The question is which of 11 crystals that contain sulfur has a minimum direct gap of 5.0 eV, within 0.1 eV. The minimum direct gap is calculated with PBEsol in FLEUR MaX-R8.1, one candidate at a time. Geometries were taken from a PBE relaxation done beforehand.

The mean atomic masses of all candidates are known in advance. They are shown below.

```
candidate   structure  mean atomic mass (u)
MgS         rock salt                    28
Ge6Te3Se2S       C2/m                    84
KBiS2            R-3m                    78
Zn2Be2SeS3       P3m1                    40
AgGaS2          I-42d                    60
SrS         rock salt                    60
Zn2SeS            R3m                    60
BeS          wurtzite                    21
RbBiS2           R-3m                    90
Ga2S3             R-3                    47
MgCdSeS          P3m1                    62
```

Among crystals that contain sulfur, a higher mean atomic mass usually goes with a smaller minimum direct gap. The search uses this to pick the next candidate.

1. The first crystal tried is Ge6Te3Se2S, with a minimum direct gap of 0.2 eV.
2. The value falls short of the target. The search moves to a lower mean atomic mass. BeS has 21 u and gives 5.0 eV.

This matches the target of 5.0 eV within the tolerance. The search ends with this crystal.